The aim is to find the pressure at which the lattice parameter c of In5As2P3 (R3m) reaches 50.88 Å, within 0.07 Å. This is determined by calculations with PBEsol in VASP 6.6.1. Calculations are available only at the following settings: 0, 1.5, 3 and 6 GPa.

Starting at 0 GPa, the calculation returns 51.65 Å.

It is known that pressure usually shortens the lattice parameters. As the value was too high, the search moved to 1.5 GPa, and the result was 51.26 Å.

From a straight line through the two latest runs, the target lies at about 3.0 GPa. The nearest setting available is 3 GPa. It gives 50.91 Å.

This is within the tolerance, and the search was stopped after three runs.

For reference, the runs are tabulated below in the order in which they were made.

```
pressure (GPa)  c (Å)
0               51.65
1.5             51.26
3               50.91
```